**Screening crystals of space group R3 by band gap**

The goal is a band gap of 0.621 eV, within 0.100 eV. The candidates are 8 crystals of space group R3. We calculate them one after the other with HSE06, using the unnamed code. The structures used here come from an earlier relaxation with PBE, which is another method.

Below is the mean atomic mass of each candidate. These values are already known.

| candidate | mean atomic mass (u) |
|---|---|
| ScAlGaBiO6 | 44.66 |
| KLiNb2O6 | 32.78 |
| Na2Ta2S3O3 | 55.21 |
| Ni3SO6 | 30.41 |
| MgTi2GeO6 | 28.87 |
| TiMn2SnO6 | 37.24 |
| Y3Au3Se4S2 | 103.14 |
| Ru4SiGe3 | 81.28 |

For crystals of space group R3, earlier results show that a higher mean atomic mass mostly goes with a smaller band gap. We use this to pick the next candidate. Candidate 1 is TiMn2SnO6. We get a band gap of 2.757 eV. The result is too high. Next comes a crystal with a higher mean atomic mass. We take Ru4SiGe3 (81.28 u) and get 0.606 eV. So this crystal is the one we wanted. We stop.